Among 15 crystals of space group Amm2 that contain boron, the one with a Young's modulus of 449 GPa, within 10 GPa, was sought. The Young's modulus was calculated for one candidate at a time with PET-OMat-S in UPET. Values of the formation energy, obtained in earlier calculations, are available for all candidates and are listed below.

| candidate | formation energy (eV/atom) |
|---|---|
| CoNi2B3 | -0.267 |
| Fe4NiPdPt2B4 | -0.123 |
| FeCuBC | 0.362 |
| VMnAl2B2 | -0.443 |
| MnFe3Co4B4 | -0.284 |
| Fe5CoB6 | -0.369 |
| Fe3CoNi4B4 | -0.261 |
| VWB2 | -0.649 |
| FeCo2NiB4 | -0.330 |
| TaMnB2 | -0.581 |
| VCr3B3C | -0.440 |
| CoCuBC | 0.365 |
| Co3Ni5B4 | -0.259 |
| FeCoNi6B4 | -0.253 |
| Ti3Ga2Pd3B | -0.472 |

In the search, use was made of the tendency, seen in earlier results for crystals of space group Amm2 that contain boron, of a higher formation energy to go mostly with a lower Young's modulus.

1. A value of 148 GPa was obtained for the first candidate, Ti3Ga2Pd3B.
2. This result is too low, so a candidate with a lower formation energy was taken next: VWB2, with a formation energy of -0.649 eV/atom. It gave 506 GPa.
3. A straight line through the last two results indicates a formation energy near -0.621 eV/atom. Among those left, TaMnB2 (-0.581 eV/atom) is nearest and gave 427 GPa.

A formation energy between -0.649 eV/atom and -0.581 eV/atom was indicated for the wanted crystal by the results obtained so far and by the rule that guided the search. No remaining candidate has a formation energy within that range, and the search was concluded with no crystal found after three runs. The closest value among the crystals examined was 427 GPa, for TaMnB2.